Using VASP 6.6.1 with PBEsol, the formation energy is calculated for one of 14 crystals that contain zirconium after another, until one comes within 0.09 eV/atom of -0.52 eV/atom. The volume per atom of each candidate comes from earlier calculations and is collected in the following table.

```
candidate    structure  volume per atom (Å³)
Ba4ZrHf3O12      Im-3m                  14.4
RbZrFeAs2        I-4m2                  25.3
ZrCd2SnO6       P4/mmm                  13.3
Zr2HfGeS8         Pmm2                  19.5
ZrNbGe2O6         Pmm2                  13.4
Zr2TaNbSi4        Pmmm                  16.4
Sr2ZrMnO6       P4/mmm                  12.6
BaZrSe3       P6_3/mmc                  27.1
Ba2Zr2N3F3       P-4m2                  15.6
Zr4Hf3C2N5        I4mm                  11.9
Zr2AuAsO6       P4/mmm                  13.1
Sc2ZrAs2SeS       Pmmm                  21.3
ZrNb4VN6          P3m1                  10.4
Zr2AlRh4Sb        R-3m                  16.2
```

The choice here is guided by earlier results for crystals that contain zirconium, where a larger volume per atom has mostly come with a higher formation energy.

The search starts with Sr2ZrMnO6, which gives -2.83 eV/atom. That is below the target. Next comes RbZrFeAs2, with a larger volume per atom of 25.3 Å³, and it gives -0.49 eV/atom. This crystal is within the tolerance, and the search is complete.